Which of the crystals that contain oxygen has the wanted band gap

Here's a search through 9 crystals that contain oxygen for a band gap of 3.64 eV (tolerance 0.30 eV). Each band gap is a G0W0@PBE calculation in VASP, done one candidate at a time. The structures themselves come from an earlier relaxation with r2SCAN+rVV10, not with the method used here. Known mean atomic mass for all candidates:

```
candidate	structure	mean atomic mass (u)
GeO	P4/nmm	44
PbO	P4/nmm	112
PtO2	CdI2 type	76
GeSnO2	P4mm	56
SnO	Pmn2_1	67
Ge2OF2	C2/m	40
BaO	P4/nmm	77
CO2	rutile	15
MgH2O2	P-3m1	12
```

Earlier results for crystals that contain oxygen show that a higher mean atomic mass mostly goes with a smaller band gap, so that's a useful guide for picking the next candidate.

First up: GeSnO2, with a band gap of 0.95 eV. Too low means going to a lower mean atomic mass. For Ge2OF2 (mean atomic mass 40 u) the result is 4.69 eV. From the last two results, a linear estimate gives a mean atomic mass of about 44 u. Of the remaining crystals, GeO is nearest with 44 u. Its result is 1.31 eV. After three runs, I have to report that the search came up empty. The results and the search rule both point to a mean atomic mass somewhere between 40 u and 44 u, and there's no untried candidate in that interval. Ge2OF2's value of 4.69 eV was the nearest we got.